The biaxial strain in the (0001) plane is sought at which ZrHf2Se2S4 (P3m1) has a strain normal to the plane of −0.563 %, to within 0.070 %. The strain normal to the plane is calculated with PET-MAD-S 1.6+D3(BJ) using UPET 0.3.1. Calculations are available only at the following settings: -1, -0.5, +0.5 and +1 %.

Run 1 is made at +0.5 % and gives −0.290 %. It is known that a crystal that is stretched in a plane usually gets thinner across it. As the value was too high, the search moved to +1 %, and the result was −0.534 %. This lies within the tolerance of the target value, and the search ends here.